Which of 8 crystals of space group C2 has a maximum zone-centre phonon frequency without LO shift of 817 cm⁻¹, within 20 cm⁻¹? We calculate the maximum zone-centre phonon frequency without LO shift with SevenNet-l3i5 in SevenNet, one candidate at a time.

For all candidates, the mean atomic mass is known in advance:

| candidate | mean atomic mass (u) |
|---|---|
| HfTiSi2Ge2 | 71.30 |
| B3AsO6 | 20.33 |
| SiGe3S8 | 41.87 |
| V2FeCuO7 | 30.30 |
| MgHfTa2O8 | 57.72 |
| HfSiO4 | 45.10 |
| K4IrRuO6 | 45.47 |
| ScAlSi2O7 | 21.83 |

Earlier results for crystals of space group C2 show that those with a higher mean atomic mass mostly have a lower maximum zone-centre phonon frequency without LO shift, and we use this to guide the choice.

The first candidate is K4IrRuO6, and its maximum zone-centre phonon frequency without LO shift comes out as 517 cm⁻¹. The value is too low. V2FeCuO7, whose mean atomic mass is lower at 30.30 u, comes next and gives 821 cm⁻¹. The result is within the tolerance, so this is the crystal we were looking for.